### Biaxial strain in the (0001) plane as a control parameter for the mean nearest-neighbour distance of TaVN2 (P-6m2)

At which biaxial strain in the (0001) plane does the mean nearest-neighbour distance of TaVN2 (P-6m2) come to 2.111 Å, within 0.002 Å? This is determined from PBEsol calculations carried out in Quantum ESPRESSO. The set of settings at which runs are possible is limited to -2, -1, 0, +1 and +2 %.

The initial run is made at +2 % and yields 2.135 Å.

The current value is too high. It is known that stretching a crystal usually moves its atoms apart. The search therefore moves to +1 %, which yields 2.123 Å.

Linear estimation from the last two results places the target near 0.0 %. The closest setting available is 0 %, where the value is 2.112 Å.

The target, 2.111 Å, is thus reached within the tolerance after three runs.